Finding the strain along [1-100] under uniaxial stress that gives TaWMo2C4 (P-6m2) a chosen volume per atom

The goal here is to find the strain along [1-100] under uniaxial stress at which TaWMo2C4 (P-6m2) has a volume per atom of 12.419 Å³, within 0.007 Å³. We answer this with PET-OMat-S, using UPET. Calculations are available at -3, -1.5, 0, +1.5 and +3 % and at no other settings.

At 0 %, the first run gives a value of 12.390 Å³. We know that stretching a crystal usually gives it more volume. With the current value too low, this points to +3 % as the next setting, which gives 12.447 Å³. Following a straight line through the last two points, the target should lie near +1.5 %. So the next run is at +1.5 %, the closest setting, and gives 12.419 Å³. This meets the tolerance, and the search finishes.